Fermi velocity of ZrTiN2 (P4/mmm) as a function of pressure

The aim is to establish the pressure for which the Fermi velocity of ZrTiN2 (P4/mmm) lies within 0.010 ×10⁵ m/s of 7.275 ×10⁵ m/s. To this end, runs at several settings were made with PBE in VASP. The available settings are restricted to 0, 2, 4 and 8 GPa, and no intermediate values can be computed.

The search begins at 8 GPa, where the value obtained is 7.429 ×10⁵ m/s. The search began at a setting at the edge of the range, where the value proved too high. This leaves settings on a single side, of which 4 GPa comes next. Its result is 7.310 ×10⁵ m/s. A linear estimate from the last two results places the target near 2.8 GPa. The run is therefore made at 2 GPa, the closest setting available, and yields 7.248 ×10⁵ m/s. For the neighbouring settings 2 GPa and 4 GPa, the results lie on either side of the target of 7.275 ×10⁵ m/s. Neither is close enough to it. A linear estimate puts the target at about 2.9 GPa, and the closest of the available settings is 2 GPa, which gives 7.248 ×10⁵ m/s.

A complete list of the runs, arranged in the order in which they were made, is given below.

```json
[
  {"pressure (GPa)": 8, "mean Fermi velocity (×10⁵ m/s)": 7.429},
  {"pressure (GPa)": 4, "mean Fermi velocity (×10⁵ m/s)": 7.310},
  {"pressure (GPa)": 2, "mean Fermi velocity (×10⁵ m/s)": 7.248}
]
```